## Finding the share of Sb replaced by P that gives In4Sb3As (P-43m) a chosen Debye temperature

For In4Sb3As (P-43m), we look for the share of Sb replaced by P that gives a Debye temperature of 274 K, accepting a deviation of 4 K. The runs are done with UPET 0.3.1 at the PET-OMat-S level. In this protocol, the allowed settings are fixed to 0, 33.3, 66.7 and 100 %. Intermediate settings cannot be run.

The starting point is 0 %, with a result of 189 K. We started at the edge of the range of settings, and the value obtained there falls short of the target. This leaves only one side open. The second step therefore takes 33.3 %, and the calculation returns 214 K.

Since the last step moved toward the target but fell short, we continue in the same direction to 66.7 %, which yields 244 K. Right direction, not far enough. A run at 100 % gives 275 K. This lies within the tolerance around the target of 274 K, so the search ends after four runs.